**Selecting the biaxial strain in the (0001) plane for a given volume per atom in MoP (WC type)**

The aim is to determine the biaxial strain in the (0001) plane at which the volume per atom of MoP (WC type) reaches 15.168 Å³ to within 0.040 Å³. The question is addressed through calculations with r2SCAN in VASP. Runs were possible at 0, +1.2, +2.4 and +3.6 % only, and the discussion below is confined to these settings.

The search begins at 0 %, where the result is 14.425 Å³. At +2.4 %, the calculation gives 14.925 Å³. This setting was selected because the preceding value was too low and because stretching a crystal usually gives it more volume.

From the last two runs, a linear estimate gives about +3.6 %. Of the available settings, +3.6 % lies closest, and it yields 15.176 Å³. The result agrees with the target of 15.168 Å³ to within the tolerance, so no further runs are required.

The runs described above are collected in the table below, in the order in which they were carried out.

```
strain (%),volume per atom (Å³)
0,14.425
2.4,14.925
3.6,15.176
```